The task is to find which of 8 crystals that contain mercury has a mean nearest-neighbour distance of 2.0293 Å, within 0.0200 Å. For this, the mean nearest-neighbour distance of one candidate after another is calculated with PET-OMAD-S, using UPET 0.3.1. Each candidate has a known mean atomic mass, and these values are listed in the following table.

| candidate | mean atomic mass (u) |
|---|---|
| Hg2Pt2O7 (Fd-3m) | 82 |
| SrHg2AsP (P4mm) | 119 |
| Zn8Hg2Te4SeS5 (R3m) | 84 |
| Zn4HgTe2SeS2 (R3m) | 86 |
| In2HgSe4 (I-4) | 107 |
| CaHg2Bi2 (P-3m1) | 172 |
| Rb2HgSnTe4 (I-42m) | 125 |
| ZnHgTeSe (R3m) | 118 |

Earlier results for crystals that contain mercury show that those with a higher mean atomic mass mostly have a larger mean nearest-neighbour distance. This is used to guide the choice of the next candidate.

A value of 3.0029 Å is obtained for CaHg2Bi2, the first candidate. A lower mean atomic mass should bring the value down, so Zn8Hg2Te4SeS5 is chosen, with 84 u. Its result is 2.4346 Å. This result is too high, so a crystal with a lower mean atomic mass is chosen next: Hg2Pt2O7, whose mean atomic mass is 82 u. It gives 2.0331 Å. So the answer is Hg2Pt2O7: its result of 2.0331 Å meets the target.